We look for the thickness of a film with (100) faces that brings the ionisation energy of LiC (Immm) to 6.881 eV, to within 0.005 eV, calculating with HSE06@PBE in GPAW 26.7.0. The crystal structures had been relaxed with r2SCAN before these calculations. Calculations were possible only at 5.4, 7.3, 9.1 and 10.9 Å.

The first run, at 10.9 Å, gives 6.908 eV. Our first run used the outermost setting there is, and the value it gave is too high. That leaves just one side to explore, so we move on to 9.1 Å, which yields 6.892 eV. Still short of the target after a step in the right direction, we move on to 7.3 Å and get 6.879 eV. With this result inside the tolerance, we can stop the search.

The table below lists all the runs described above, in the order in which they were made.

```
thickness (Å)  ionisation energy (eV)
10.9                            6.908
9.1                             6.892
7.3                             6.879
```